**A screen of films that contain silicon for a chosen work function**

Which of 12 films that contain silicon has a work function of 4.856 eV, within 0.050 eV? We calculate the work function with PBEsol in VASP 6.6.1, one candidate at a time. The table lists the mean nearest-neighbour distance for each candidate. These values come from earlier calculations.

| candidate | crystal structure | film | mean nearest-neighbour distance (Å) |
|---|---|---|---|
| TiNbSi4(110) | F222 | 6.2 Å | 2.445 |
| NiPtSiGe(010) | Pmc2_1 | 11.8 Å | 2.338 |
| Si4GeC(010) | Imm2 | 7.2 Å | 2.119 |
| ZrSiSe(100) | P4/nmm | 12.6 Å | 2.643 |
| YbSi(001) | Cmcm | 9.6 Å | 2.710 |
| LaNi2Si(11-20) | R-3m | 4.0 Å | 2.405 |
| NiPdSi(10-10) | P-62m | 21.1 Å | 2.341 |
| ZrPtSi(110) | half-Heusler | 6.4 Å | 2.528 |
| ZrCuSiAs(100) | P4/nmm | 3.6 Å | 2.452 |
| HfTiSi4(001) | – | 8 Å, Hf at the surface | 2.565 |
| WSi2(110) | I4/mmm | 13.6 Å | 2.542 |
| NbWSi2Ge2(100) | – | 8 Å, Ge at the surface | 2.609 |

We use a trend from earlier results. In films that contain silicon, the work function is mostly smaller when the mean nearest-neighbour distance is larger. The first candidate is NbWSi2Ge2(100). Its work function comes out at 4.413 eV. This is too low. So the next crystal should have a smaller mean nearest-neighbour distance. We take ZrCuSiAs(100), with mean nearest-neighbour distance 2.452 Å. It gives 4.763 eV. From a straight line through the two most recent points, a mean nearest-neighbour distance of about 2.410 Å is expected to meet the target. Among those left, LaNi2Si(11-20) (2.405 Å) is nearest, and its result is 3.776 eV. The result for LaNi2Si(11-20) moved away from the target. This goes against the rule of thumb. So mean nearest-neighbour distance is not all that counts. The search goes on. Since the result is too low, we choose a crystal with a smaller mean nearest-neighbour distance. This is Si4GeC(010), at 2.119 Å. Its result is 4.855 eV. The result is within the tolerance of the target. We have found the crystal.